The aim is to find, among 11 crystals that contain indium, one whose band gap equals 1.504 eV within 0.100 eV. Candidates are calculated one at a time with HSE06, using VASP. Structural relaxation had been carried out with PBE before the present calculations. For each candidate, the mean atomic mass is available in advance, as listed below.

| candidate | structure | mean atomic mass (u) |
|---|---|---|
| Ga3InB4O12 | R32 | 27.96 |
| GaInAsN | P3m1 | 68.37 |
| ScAlInN3 | P3m1 | 38.13 |
| Sc2AlIn2BN6 | Cm | 36.78 |
| ScInBN3 | P-3m1 | 35.43 |
| In3AsP2 | C222_1 | 80.22 |
| InAs | Pa-3 | 94.87 |
| Sc2AlInN4 | Cmmm | 35.97 |
| Rb2InAuI6 | Fm-3m | 124.41 |
| MgIn2SiO6 | P-6m2 | 37.80 |
| GaIn2P3 | Imm2 | 65.38 |

Earlier results for crystals that contain indium show that those with a higher mean atomic mass mostly have a smaller band gap. This guides the choice of candidates.

The calculation begins with Rb2InAuI6 and yields 0.000 eV. The value is too low. We therefore turn to InAs, whose mean atomic mass is lower at 94.87 u, and obtain 0.000 eV. This is below the target, so a crystal with a lower mean atomic mass is next: GaIn2P3, with 65.38 u. It gives 1.527 eV. This crystal is therefore the one sought, found after three runs.